We look for the pressure that brings the volume per atom of PdTe (NiAs type) to 21.896 Å³, to within 0.030 Å³, calculating with rev-vdW-DF2 in CP2K. Only the settings 0, 1, 2 and 3 GPa were available for the calculations.

We start at 0 GPa, which gives 22.324 Å³. The value so far is too high. Since pressure lowers the volume per atom, the next setting should lie on the side that corrects this, so we try 1 GPa, which gives 22.094 Å³.

The straight line through the last two points meets the target at roughly 1.9 GPa. At 2 GPa, the closest available setting, the result is 21.895 Å³. The result is within the tolerance, so the search is complete after three runs in total.